### Choice of biaxial strain in the (001) plane for a target maximum atomic spin moment of Mn2Au (Fmmm)

The maximum atomic spin moment of Mn2Au (Fmmm) should reach 3.119 μB, within 0.008 μB. The biaxial strain in the (001) plane needed for this is found by PBEsol calculations in VASP. Only the settings -1, 0, +1 and +2 % are accessible to the calculations.

Starting at -1 %, the result is 3.064 μB. With the value of the first run too low at the extreme setting, the search can proceed in one direction only. It continues with 0 %, giving 3.104 μB. The last step went the right way but not far enough, so +2 % is next. It gives 3.173 μB. Between 0 % and +2 % the target is crossed, so +1 % comes next and yields 3.142 μB. No available setting reaches the target of 3.119 μB within tolerance. The results for the neighbouring settings 0 % and +1 % bracket it, but neither is close enough. The closest is 0 %, with 3.104 μB, and a straight line between the two results reaches the target at about +0.4 %.